# A scan over the share of Mo replaced by W to reach a wanted volume per atom for MoTeSe (R3m)

Using UPET 0.3.1 with PET-OMat-S+D3(BJ), we search for the share of Mo replaced by W at which MoTeSe (R3m) has a volume per atom of 21.841 Å³, to within 0.020 Å³. Runs can be done at 0, 33.3, 66.7 and 100 %, but not at any setting in between or beyond.

A first calculation at 100 % yields 22.101 Å³. The first run used the setting at one end of the range, and its value came out too high. That leaves only settings on one side, so the next run uses 66.7 %. It gives 21.987 Å³. A linear estimate from the last two runs points to about 24 %. We use 33.3 %, the nearest setting we can run, and obtain 21.842 Å³. This result is close enough, so no further runs are needed.

The following table gathers the runs above, listed in the sequence in which they were performed.

```
share replaced (%)  volume per atom (Å³)
100                               22.101
66.7                              21.987
33.3                              21.842
```